## Searching among sheets that contain zinc for a given ionisation energy

Among 9 sheets that contain zinc, the aim was to find one with an ionisation energy of 7.377 eV, within 0.050 eV. Each candidate was calculated separately with LDA in CP2K 2026.2. From earlier calculations, the mean nearest-neighbour distance of every candidate was already known. These values are listed below.

| candidate | form | mean nearest-neighbour distance (Å) |
|---|---|---|
| ZnHgBr4 | single layer | 2.6255 |
| ZnCl2 | single layer | 2.4220 |
| Mg2ZnCl6 | 2 layers | 2.4442 |
| ZnCdCl4 | single layer | 2.4651 |
| MgZnCl4 | single layer | 2.4402 |
| ZnCdBr4 | single layer | 2.6225 |
| ZnHgCl4 | single layer | 2.4680 |
| ZnCdBr2Cl2 | 2 layers | 2.5207 |
| ZnHgI4 | single layer | 2.8417 |

Earlier results showed a trend for sheets that contain zinc: those with a larger mean nearest-neighbour distance mostly had a lower ionisation energy. This guided which candidate was tried.

The first calculation was for MgZnCl4, and the result was 8.135 eV.

Since the result was above the target, I moved to a larger mean nearest-neighbour distance and took ZnHgBr4 (2.6255 Å). This gave 6.880 eV.

A linear estimate from the last two results placed the target at a mean nearest-neighbour distance of about 2.5521 Å. The nearest candidate left was ZnCdBr2Cl2 (2.5207 Å), which gave 7.348 eV.

This matched the target of 7.377 eV, and the search was stopped.